For La (hcp), the question is which pressure yields a volume per atom of 35.486 Å³, within 0.400 Å³. The answer is sought through r2SCAN+SOC calculations performed with the unnamed plane-wave code. Results can be obtained at 0, 2, 4 and 8 GPa. Intermediate or additional settings are not available.

At 4 GPa, the initial calculation yields 32.751 Å³. At this stage the result is too low. It is known that pressure lowers the volume per atom. The search therefore moves to 2 GPa, where the value is 35.216 Å³. This meets the target within the tolerance. The search concludes after two runs.